# Screening crystals that contain titanium by density

To find a crystal with a density of 4.83 g/cm³ (within 0.10 g/cm³) among 12 crystals that contain titanium, I ran PET-MAD-S 1.6 calculations in UPET 0.3.1, one candidate after another.

Here are the candidates with their mean atomic mass, which we already know:

| candidate | structure | mean atomic mass (u) |
|---|---|---|
| TiV | R-3m | 49 |
| HfTiC2 | P6_3mc | 63 |
| ZrTi4N5 | Immm | 35 |
| TiPbSe3 | cubic perovskite | 98 |
| TiNbAlC | R3m | 45 |
| Ti4Si3Ge | P2/m | 44 |
| Ti2InN | P6_3/mmc | 56 |
| ZrHfTi2O8 | Cmm2 | 41 |
| TiVSi2Ge2 | C2 | 50 |
| TiAs | rock salt | 61 |
| TiNbSi4 | P2_1/m | 42 |
| TiTaC2 | R-3m | 63 |

Earlier results for crystals that contain titanium show that those with a higher mean atomic mass mostly have a higher density, and I used that to guide the choice. The search began with TiV, giving 5.30 g/cm³. That is too high, so the next candidate had a lower mean atomic mass: Ti4Si3Ge, at 44 u. It gave 4.87 g/cm³. So this is the crystal in question, and the search ended after two runs.